# Finding the pressure that gives K2GaBO4 (F-43m) the wanted band gap

The question here is what pressure brings the band gap of K2GaBO4 (F-43m) to 3.388 eV, to within 0.020 eV. Calculations with PBEsol in CP2K 2026.2 answer it. For this check, the available settings are 0, 2.5, 5 and 7.5 GPa, so the answer has to come from one of those.

Run 1 at 0 GPa comes out at 3.249 eV.

The value from the first run is too low, and that run used the end setting of the range. So the only settings worth trying are on the opposite side. With 2.5 GPa the result is 3.380 eV.

This one is inside the tolerance, and the search ends with two runs.